The task: find the biaxial strain in the (0001) plane at which ScAuGe (P6_3mc) has a strain normal to the plane of 0.802 %, to within 0.070 %. We compute with PBE in CP2K. The set of possible settings consists of -1, -0.5, +0.5 and +1 % and nothing in between.

At -0.5 %, the first calculation yields 0.374 %.

We know that a crystal that is stretched in a plane usually gets thinner across it. With the current value too low, this points to -1 %, which yields 0.775 %. We accept this result, since it falls within the tolerance around the target 0.802 %. The search ends after two runs.